The biaxial strain in the (110) plane that gives CdGeP2 (I-42d) a chosen mean nearest-neighbour distance

The target is a mean nearest-neighbour distance of 2.3437 Å for CdGeP2 (I-42d), within 0.0020 Å. The setting to vary is biaxial strain in the (110) plane. Each run uses HISS in the unnamed code. The settings at which a calculation may be performed are restricted to -3, -2, -1 and 0 %.

A first calculation at 0 % gives 2.3788 Å. So far the result was too high. It is known that stretching a crystal usually moves its atoms apart. That pointed to -1 % as the next setting. The run gave 2.3644 Å. A linear estimate from the last two runs points to about -2.4 %. The run at -2 % is the nearest possible. Its value is 2.3510 Å. Draw a straight line through the last two results. It meets the target near -2.5 %. The closest setting is -3 %, which gives 2.3386 Å. Between -3 % and -2 % there is no other setting. The target, 2.3437 Å, falls between their results. Neither is close enough. The best result is 2.3386 Å, from -3 %. Interpolating linearly gives an estimate of about -2.6 %.

All runs are collected in the table below. The order is the order of calculation.

```
strain (%)  mean nearest-neighbour distance (Å)
0                                        2.3788
-1                                       2.3644
-2                                       2.3510
-3                                       2.3386
```